Search over share of Ge replaced by Zr for a target volume per atom in SiGeO4 (P2)

The task for SiGeO4 (P2) is to find the share of Ge replaced by Zr that brings its volume per atom to 16.6 Å³, within 0.2 Å³, using MACE-MPA-0+D3(BJ) calculations in MACE 0.3.16. Of all possible settings, only 0, 33.3, 66.7 and 100 % can be used in a run.

First run at 66.7 %: 14.7 Å³. That is too low, and one run does not show which way to move, so a second run goes at 100 %. It gives 16.7 Å³. That is within tolerance, so the search stops here. An exact 16.6 Å³ would lie at roughly 98.3 %, by interpolation between the runs.